### Finding the pressure that gives ZnO (wurtzite) a chosen minimum direct gap

This search looks for the pressure that gives ZnO (wurtzite) a minimum direct gap of 0.859 eV, to within 0.005 eV. Each run is an LDA calculation in VASP 6.6.1. Runs can be made at 0, 4, 8 and 12 GPa only.

The first run, at 0 GPa, gives 0.786 eV.

A result that is too low at an extreme setting leaves settings on one side only. The search therefore continued with 8 GPa. This run gave 0.856 eV.

This is close enough to the target. The search took two runs in all.